The aim is to find the biaxial strain in the (0001) plane that brings the mean nearest-neighbour distance of TiSiC2 (P6_3mc) to 1.925 Å with a tolerance of 0.001 Å. Calculations are carried out at the PET-OMAD-S level in UPET 0.3.1. The search is restricted to the discrete settings -2, -1, 0, +1 and +2 %.

The search begins at 0 %, where the value is 1.921 Å. The result to date is too low. It is established that stretching a crystal usually moves its atoms apart, so the search continues with +1 %, for which a value of 1.925 Å is obtained. As this matches 1.925 Å within the tolerance, the procedure is complete after two runs.